Using r2SCAN in GPAW, I vary the biaxial strain in the (001) plane until the minimum direct gap of Mg3Zn3Se5S (Cm) is 2.063 eV to within 0.020 eV. I can only run the calculations at 0, +0.75, +1.5 and +2.25 %.

Starting at 0 %, I get 2.305 eV. My starting point was already at the end of the range, and the result there was too high. That leaves only one direction to go, so the next run was +1.5 %, which gave 2.128 eV. The last two runs, joined by a straight line, point to about +2.05 %. The closest I can take is +2.25 %, which gives 2.025 eV. End of search, no setting found. The results for the neighbouring settings +1.5 % and +2.25 % bracket 2.063 eV, yet both miss the tolerance. Best is +2.25 %, giving 2.025 eV. By linear interpolation the target would sit near +1.97 %.

Here are all the runs described above, in the order I made them.

\begin{tabular}{lr}
\hline
strain (\%) & minimum direct gap (eV) \\
\hline
0 & 2.305 \\
1.5 & 2.128 \\
2.25 & 2.025 \\
\hline
\end{tabular}